Target: an electron affinity of 4.937 eV, with a tolerance of 0.100 eV, from a pool of 12 films that contain oxygen. We calculate candidates one by one with PBE+D4 in VASP 6.6.1. We used structures already relaxed with PBE and did not relax them again. Earlier calculations provide the band gap for every candidate, listed in the following table.

```
candidate         crystal structure                    film  band gap (eV)
LaBO3(010)                   P2_1/m                   5.1 Å          3.587
InHO2(100)                   Pmn2_1                  13.3 Å          1.517
SiO2(001)                         –   9 Å, O at the surface          3.522
BaSrO2(110)                  P4/mmm                   8.2 Å          1.841
Ag2O3(010)                     Fdd2                  12.9 Å          0.211
Si5Se2O8(001)                     –  9 Å, Se at the surface          2.389
La2O3(0001)                   P-3m1                  12.4 Å          4.036
CsClO4(001)                   F-43m                  16.2 Å          5.204
Mg2ZnO3(010)                   Immm                   8.6 Å          2.376
ZnO(10-10)                 wurtzite                  14.2 Å          0.829
MgSiO3(100)                    C2/m                  18.8 Å          4.383
Al2CuAgO4(11-20)              P-6m2                   5.8 Å          1.114
```

In earlier results for films that contain oxygen, the electron affinity was mostly smaller where the band gap was larger. This tells us which candidate to try next.

The first calculation, for MgSiO3(100), gives an electron affinity of 3.315 eV.

That is too low, so the next pick has a smaller band gap: Si5Se2O8(001), at 2.389 eV. It gives 4.056 eV.

The result falls short, so we pick InHO2(100), whose band gap is smaller at 1.517 eV. We get 4.909 eV.

So this crystal is the one we were looking for.